For Cd2Ag4GeSnS8 (Pm), which pressure brings the band gap to 0.949 eV, give or take 0.007 eV? We find out by running SCAN in VASP 6.6.1. Before these calculations, the crystal structures were relaxed with a different method, r2SCAN. Keep in mind that the runs are limited to 0, 1.5, 3 and 4.5 GPa.

We start at 0 GPa and get 0.805 eV. We started at the edge of the range and landed too low. From here the search can only go one way, so we try 1.5 GPa. This gives 0.850 eV. A linear estimate from the last two points puts the target near 4.8 GPa, so we run at 4.5 GPa, the closest setting, and get 0.951 eV. This is within the tolerance, and no further runs are needed.